**Adjusting biaxial strain in the (001) plane to reach a target density in ErAl2 (cubic Laves)**

Target for this series: a density of 6.16 g/cm³ for ErAl2 (cubic Laves), within 0.01 g/cm³, by adjusting the biaxial strain in the (001) plane. Calculations are done with PBEsol in VASP 6.6.1. Only the settings 0, +0.8, +1.6 and +2.4 % were available for the calculations.

Starting at 0 %, the calculation yielded 6.21 g/cm³.

Since the value so far is too high and stretching a crystal usually lowers its density, the search continued with +1.6 %. This run gave 6.08 g/cm³.

The last two results, joined by a straight line, indicate roughly +0.62 %. At +0.8 %, the closest setting, the result was 6.16 g/cm³.

This result falls within the accepted tolerance around the target of 6.16 g/cm³. No further setting was tested.